The aim was to find the biaxial strain in the (001) plane at which the band gap of PbS (rock salt) reached 0.779 eV, within 0.007 eV. This was determined by calculations with HSE06@PBE in GPAW. The atomic positions and cell shapes were taken from an earlier relaxation with PBE. Runs were possible only at the following settings: -1, -0.5, 0, +0.5 and +1 %.

At 0 %, the initial calculation yielded 0.857 eV. The result exceeded the target. With only one run, the direction of change was not yet known, so a further run was made at +1 %, which gave 0.919 eV.

The last two results, joined by a straight line, pointed to roughly −1.26 %. Since −1 % was the nearest available setting, the run was made there, giving 0.781 eV. As this was within the tolerance, the search stopped at that point.

The runs described above are listed below in the order in which they were made.

```
strain (%),band gap (eV)
0,0.857
1,0.919
-1,0.781
```